Using UPET with PET-OMAD-S, we determine the strain along [11-20] under uniaxial stress at which the uniaxial stress of Ga2AsP (R3m) comes to 0.9 GPa, allowing a tolerance of 0.2 GPa. Runs are limited to -2, -1, +1 and +2 %, and no intermediate settings are available.

A first calculation is made at -2 % and gives -2.3 GPa.
Physically, more stretching needs more tensile stress. As the value so far is too low, the next run was made with +1 %, which yields 1.0 GPa.
This agrees with the target of 0.9 GPa within the tolerance, and the search ends after two runs.
An interpolation between the runs places the exact value of 0.9 GPa at about +0.91 %.